Which of 12 crystals of two elements has a density of 17.192 g/cm³, within 0.200 g/cm³? To find out, the density is calculated with PBE in the unnamed plane-wave code, one candidate at a time. Each candidate comes with a known mean atomic mass, collected in the table below.

```
candidate,mean atomic mass (u)
InSe2 (rutile),90.9
SnP2 (fluorite),60.2
AgB (WC type),59.3
InAs (rock salt),94.9
MoS3 (P4/mmm),48.0
Sn5H (R-3m),99.1
Pt9Rh7 (Imm2),154.8
Sr3Cl2 (R-3c),66.8
Zn3F (P6_3/mmc),53.8
Sc2Si (cubic Laves),39.3
Al3Rh2 (P6/mmm),57.4
Mg2O5 (P-3m1),18.4
```

The choice is guided by a trend seen in earlier results for crystals of two elements: those with a higher mean atomic mass mostly have a higher density as well.

The search starts with Zn3F, which gives 5.561 g/cm³.

The result falls short, which calls for a crystal with a higher mean atomic mass. The choice falls on Sn5H, at 99.1 u, and the calculation gives 6.836 g/cm³.

The value lies below the target. A higher mean atomic mass is needed, and Pt9Rh7, with 154.8 u, gives 17.242 g/cm³.

This is within the tolerance of the target value, so this crystal is the answer.